Task: among 11 crystals that contain sulfur, find one with a band gap of 2.281 eV to within 0.100 eV. Candidates are calculated one after another with G0W0@PBEsol in VASP. The structures used here were relaxed with LDA first.

The candidates with their known mean atomic mass:

| candidate | mean atomic mass (u) |
|---|---|
| Al2CS (R3m) | 24.51 |
| Li3PSe2S2 (Fmm2) | 34.23 |
| ZrHf2TiS8 (P-42m) | 62.71 |
| K2PtSeS (Pmmm) | 76.86 |
| MgZnSeS (P3m1) | 50.18 |
| IrSbS (Pmn2_1) | 115.35 |
| AlGa2InS6 (R3) | 47.36 |
| NbIrS (Pmn2_1) | 105.73 |
| K2PtS2 (Immm) | 67.48 |
| MgHgS2 (R3m) | 72.25 |
| Li3PS4 (I-42m) | 22.50 |

Earlier results for crystals that contain sulfur show that those with a higher mean atomic mass mostly have a smaller band gap, which helps pick the next candidate.

The first run is IrSbS, giving 1.133 eV. Too low, so we chose K2PtSeS, with a lower mean atomic mass of 76.86 u. It gives 2.317 eV. That settles it: this is the crystal we were looking for.